The question was which of 11 bismuth-doped crystals has a substitution energy of 0.592 eV, within 0.100 eV. The substitution energy was calculated with PBEsol in GPAW 26.7.0, for one candidate at a time.

For each candidate the distance to the site's neighbours was known beforehand from earlier calculations, as shown in the following table.

```
candidate	crystal structure	defect	mean distance to neighbours (Å)
Cd2SnO4	Pbam	Bi-doped, cell of 28 atoms	2.20
Cs2SnI6	Fm-3m	Bi-doped, cell of 36 atoms	3.05
SiGe	P-3m1	Bi-doped, cell of 32 atoms	2.64
RuSb2	Pnnm	Bi-doped, cell of 24 atoms	2.90
B5Sb2AsP2	R3m	Bi-doped, cell of 30 atoms	2.26
Si5Sn	I-4m2	Bi-doped, cell of 30 atoms	2.65
Si3Ge4Sn	Cm	Bi-doped, cell of 32 atoms	2.70
AlGa2As3	Imm2	Bi-doped, −1% biaxial strain in the (001) plane, cell of 30 atoms	2.64
CaPbS2	R-3m	Bi-doped, cell of 28 atoms	2.84
Zn6Be2TeSeS6	Pm	Bi-doped, cell of 32 atoms	2.57
AlGaTeS2	Imm2	Bi-doped, cell of 30 atoms	2.70
```

Earlier results for bismuth-doped crystals show that those with a larger distance to the site's neighbours mostly have a lower substitution energy, and this was used to guide the choice of candidates. A value of 1.215 eV was obtained for Bi-doped B5Sb2AsP2, the first candidate. Too high a result was obtained, and the next candidate, Bi-doped Zn6Be2TeSeS6, was picked for its larger distance to the site's neighbours of 2.57 Å. Its result is 3.515 eV. The rule of thumb did not hold for Bi-doped Zn6Be2TeSeS6: its result lies further from the target. So more than the distance to the site's neighbours counts, and further candidates were calculated. To bring the result down, Bi-doped RuSb2 was taken next, as its distance to the site's neighbours of 2.90 Å is larger. It gave 0.572 eV. This lies within the tolerance, and the search was stopped after three runs, with this crystal as the result.